This section describes a search for the shear strain between [001] and [110] that brings the minimum direct gap of MgO (rock salt) to 6.381 eV, within 0.020 eV. All runs use HSE06 in the unnamed code. Calculations are available only at the following settings: 0, +1.8, +3.6 and +5.4 %.

At 0 %, the starting point, the calculation returns 6.563 eV. With the first run placed at the limit of the range and its value above the target, the choice of direction is fixed. The workflow proceeds to +3.6 %, for which the result is 6.416 eV. The direction of the last step was correct, though the target was not yet reached. A run at +5.4 %, further along, yields 6.332 eV. The target of 6.381 eV lies between the results for +3.6 % and +5.4 %, which are neighbouring settings, but neither result is within the tolerance. The closer of the two is +3.6 %, with 6.416 eV. Linear interpolation between the two results places the target at about +4.3 %.